The task is to find, among 8 crystals of space group P4/mmm, a crystal with a Fermi velocity of 2.92 ×10⁵ m/s, to within 0.20 ×10⁵ m/s. Each candidate is calculated separately with LDA in ABINIT 10.8.3. The crystal structures were relaxed beforehand with PBEsol, a different method from the one used for these values. Each candidate comes with a known mean atomic mass, as listed here.

| candidate | mean atomic mass (u) |
|---|---|
| ZnNiAu2 | 129.5 |
| ZrTiN2 | 41.8 |
| Al2Cu | 39.2 |
| TiNbN2 | 42.2 |
| ZnNiPt2 | 128.6 |
| Co2NiIr | 92.2 |
| Al2CoAg | 55.2 |
| CoRuSi2 | 54.0 |

For crystals of space group P4/mmm, earlier results suggest a pattern. Where the mean atomic mass is higher, the Fermi velocity is mostly lower. We let this guide the search.

First in line is Al2CoAg. The calculated Fermi velocity is 4.92 ×10⁵ m/s. We are above the target, so the next crystal should have a higher mean atomic mass. Co2NiIr fits, with 92.2 u, and gives 2.81 ×10⁵ m/s. Co2NiIr meets the target with 2.81 ×10⁵ m/s. The search ends after two runs.